### Screening of crystals with the Heusler structure by volume per atom

This search looked among 10 crystals with the Heusler structure for one with a volume per atom of 11.804 Å³, within 0.300 Å³, calculating one candidate after another with MACE-MPA-0 in MACE.

The mean atomic mass of each candidate was already known and is listed below.

```
candidate  mean atomic mass (u)
LiNi2Sn                    60.8
PrMgCd2                    97.5
LiAl2Ir                    63.3
YCdAu2                    148.8
MnPd2Sb                    97.4
VCo2Sn                     71.9
Al2RhRu                    64.5
VMn2Tl                     91.3
CrAlCo2                    49.2
FeRu2Sn                    94.2
```

Previous results for crystals with the Heusler structure indicated that the volume per atom mostly rose with the mean atomic mass, those with a higher mean atomic mass having a larger volume per atom. The search followed this.

For PrMgCd2, the first candidate, the volume per atom came out as 25.021 Å³.

Too high, so the search moved to a lower mean atomic mass, choosing CrAlCo2 at 49.2 u. It gave 11.630 Å³.

Its result matched 11.804 Å³ within the tolerance, which made it the crystal looked for.